## Finding a crystal with a given maximum zone-centre phonon frequency without LO shift among crystals that contain zirconium

r2SCAN+D3(BJ) calculations in the unnamed code are run on 11 crystals that contain zirconium, one at a time, until one shows a maximum zone-centre phonon frequency without LO shift of 386.65 cm⁻¹ within 5.00 cm⁻¹.

Known volumes per atom from earlier calculations, one per candidate:

```
candidate          volume per atom (Å³)
ZrSe2 (R-3m)                     25.778
Zr3HfS8 (P-4m2)                  20.405
ZrHf2S6 (P-3m1)                  22.477
ZrS2 (R-3m)                      22.923
SrZrTeO2 (P4/mmm)                21.060
ZrSnS4 (P2/m)                    23.053
Lu2Zr2O7 (Fd-3m)                 12.670
Zr3SeS5 (R3)                     23.258
ZrTe2 (R-3m)                     31.224
ZrSnSe2S2 (P3m1)                 24.345
ZrPtSi (Pnma)                    16.121
```

Earlier results for crystals that contain zirconium show that those with a larger volume per atom mostly have a lower maximum zone-centre phonon frequency without LO shift. This guides the choice.

We begin with ZrSnSe2S2. Its maximum zone-centre phonon frequency without LO shift comes out as 330.46 cm⁻¹.

The last result is below the target, so ZrS2 follows, whose volume per atom of 22.923 Å³ is smaller. It yields 353.02 cm⁻¹.

A linear estimate from the last two results places the target near a volume per atom of 20.803 Å³. The closest candidate left is SrZrTeO2, at 21.060 Å³, which yields 331.40 cm⁻¹.

SrZrTeO2 goes against the rule of thumb, since its result lies further from the target. The volume per atom alone does not decide the outcome. To raise the value, the next choice has a smaller volume per atom: ZrPtSi, with 16.121 Å³, giving 390.89 cm⁻¹.

This is the crystal the search was looking for. It took four runs.